The question was at which pressure the volume per atom of Al2Cu5Pt (R-3m) comes to 12.16 Å³, within 0.02 Å³. We answered it with r2SCAN calculations in VASP. Only the settings 0, 2, 4 and 6 GPa can be computed.

The starting point was 0 GPa, which gave 12.58 Å³. So far the result is too high. It is known that pressure lowers the volume per atom. The search therefore moves to 2 GPa. There the value is 12.43 Å³. A linear estimate from the last two runs places the target near 5.6 GPa. We used the nearest available setting, 6 GPa, and obtained 12.17 Å³. This meets the tolerance. In total, the search required three runs.